I looked for the share of Cd replaced by Zn at which the lattice parameter a of Cd2TeSe (P-4m2) comes to 4.451 Å, within 0.020 Å, using PBE in VASP 6.6.1. We can only run the calculations at 0, 25, 50, 75 and 100 %.

Run one, at 100 %: 4.220 Å. With the first run at the limit of the range giving a value that was too low, every remaining setting lies on one side of it. Next in line was 75 %, which gave 4.303 Å.

A linear estimate through the last two runs gives about 30 %. 25 % is the nearest setting there, with 4.459 Å. This lies within the tolerance of the target, which ends the search.